## Search for a target effective hole mass among crystals that contain nitrogen

For 15 crystals that contain nitrogen, the question is which one reaches an effective hole mass of 0.89 mₑ within 0.07 mₑ. One candidate after another is calculated with LDA, using GPAW 26.7.0.

Earlier calculations give the minimum direct gap of each candidate, as listed below.

```
candidate          minimum direct gap (eV)
Os2P2NF (Pc)                         0.484
YGaN2 (I-42d)                        2.636
Ge4SN4O (Cm)                         2.779
Mg2SiSnN4 (I-4)                      2.635
Al2GaInN4 (P-42m)                    2.075
YAl2GaN4 (P3m1)                      2.468
BN (R3m)                             4.601
Al3InN4 (Pm)                         2.281
Si3Ge3N8 (Imm2)                      2.119
GaBN2 (P3m1)                         3.246
GaAl3N4 (P-43m)                      3.403
HfSi4GeN8 (R3m)                      1.439
TiSiN2O (Cc)                         2.555
InBN2 (P3m1)                         0.934
AlPN2 (R3m)                          1.473
```

Earlier results for crystals that contain nitrogen show that those with a larger minimum direct gap mostly have a larger effective hole mass, and this guides the choice. The search starts with HfSi4GeN8, whose effective hole mass is found to be 0.70 mₑ. The value is below the target. Moving to a larger minimum direct gap, the search turns to Al2GaInN4 (2.075 eV), which gives 0.50 mₑ. For Al2GaInN4, the result departs from the target instead of approaching it, so the minimum direct gap alone does not decide the outcome. The search goes on. Because the last result is too low, Ge4SN4O is chosen next for its larger minimum direct gap, 2.779 eV. It yields 2.12 mₑ. A straight line through the last two results places the target at a minimum direct gap of about 2.244 eV. Of the remaining candidates, Al3InN4 comes closest (2.281 eV), and it gives 0.73 mₑ. Joining the last two results by a straight line gives a minimum direct gap of roughly 2.338 eV for the target. With a minimum direct gap of 2.468 eV, YAl2GaN4 is the closest of those left, and its result is 0.82 mₑ. With this value inside the tolerance, the search is complete after five runs.